## Screening crystals of space group P4_2/mnm that contain oxygen by maximum zone-centre phonon frequency without LO shift

Among 9 crystals of space group P4_2/mnm that contain oxygen, I looked for one with a maximum zone-centre phonon frequency without LO shift of 746.90 cm⁻¹, within 3.00 cm⁻¹. I calculated the maximum zone-centre phonon frequency without LO shift with PBE in the unnamed plane-wave code, one candidate at a time.

Earlier calculations give the mean nearest-neighbour distance for all candidates. I list them below.

| candidate | mean nearest-neighbour distance (Å) |
|---|---|
| Al2MoO6 | 1.900 |
| ZrO2 | 2.115 |
| GeO2 | 1.899 |
| VO2 | 1.922 |
| SiO2 | 1.774 |
| TiO2 | 1.958 |
| HfO2 | 2.104 |
| In2MoO6 | 1.984 |
| In2WO6 | 1.987 |

In my earlier results for crystals of space group P4_2/mnm that contain oxygen, those with a larger mean nearest-neighbour distance mostly have a lower maximum zone-centre phonon frequency without LO shift. I used this to guide the choice, but only within crystals of space group P4_2/mnm that contain oxygen.

1. The first candidate was SiO2. Its maximum zone-centre phonon frequency without LO shift came out as 904.16 cm⁻¹.
2. To bring the value down, I turned to a crystal with a larger mean nearest-neighbour distance. That was In2WO6, at 1.987 Å, which gave 799.48 cm⁻¹.
3. A straight line through the last two results puts the target at a mean nearest-neighbour distance of about 2.094 Å. Of the candidates left, HfO2 comes nearest with 2.104 Å, and it gave 766.89 cm⁻¹.
4. The result was above the target, so the next run was ZrO2, with its larger mean nearest-neighbour distance of 2.115 Å. It gave 747.65 cm⁻¹.

With this result within the tolerance, the search is over after four runs, and this is the crystal I was after.